The task is to find, among 12 crystals that contain sodium, a crystal whose volume per atom is 34.2 Å³ to within 0.9 Å³. Each candidate is calculated separately using CP2K with PBE+D3.

The following table lists the known mean atomic mass for each candidate.

```
candidate    structure  mean atomic mass (u)
NaBiS2        I4_1/amd                    74
NaBiO3             R-3                    56
NaBiSe2         P4/mmm                    97
NaLuS2            R-3m                    66
K2NaAlF6         Fm-3m                    24
NaInCu2O4         Amm2                    41
Na2CdCl4          Pbam                    43
NaNO3             R-3c                    17
K5NaSe3          P-62m                    51
RbNa3F4           Imma                    29
NaBi2      cubic Laves                   147
Na2CuAgI4        P-42m                    91
```

Earlier results for crystals that contain sodium show that those with a higher mean atomic mass mostly have a larger volume per atom, and I used this to guide my choice.

I started with NaInCu2O4. Its volume per atom comes out as 12.1 Å³.

The value is below the target. I therefore chose NaBi2, with its higher mean atomic mass of 147 u, and got 34.6 Å³.

This crystal is the one that matches the target of 34.2 Å³, so the search is complete.